Which of 13 crystals that contain iodine has a band gap of 1.67 eV, within 0.10 eV? To answer this, candidates are calculated one after another using PBE in VASP 6.6.1. The candidates and their volume per atom, as obtained in earlier calculations, are tabulated below.

| candidate | structure | volume per atom (Å³) |
|---|---|---|
| NaAg4I5 | C2/m | 30.147 |
| CuAuI2 | P3m1 | 31.269 |
| K2ICl | R-3m | 39.002 |
| Cs3IBr2 | P-6m2 | 53.620 |
| Na2H2IN | Pm | 17.627 |
| Na2CuSbI6 | P4/m | 37.659 |
| AuP2I | Pmma | 25.946 |
| Na3IO | Pm-3m | 21.282 |
| Na3CuI4 | P-43m | 40.572 |
| CsSnI2Cl | Pmmm | 44.009 |
| Pt8PI | P-4 | 16.848 |
| Zr2Ge2PI | P4mm | 20.992 |
| Cs2Cd2I3Cl3 | P-4m2 | 37.483 |

In earlier work on crystals that contain iodine, those with a larger volume per atom were mostly found to have a larger band gap. Candidates are picked with this in mind.

Starting with Cs2Cd2I3Cl3 gives a band gap of 0.31 eV. With the value below the target, a candidate with a larger volume per atom is needed, and CsSnI2Cl (44.009 Å³) gives 1.72 eV. This crystal is therefore the one being looked for.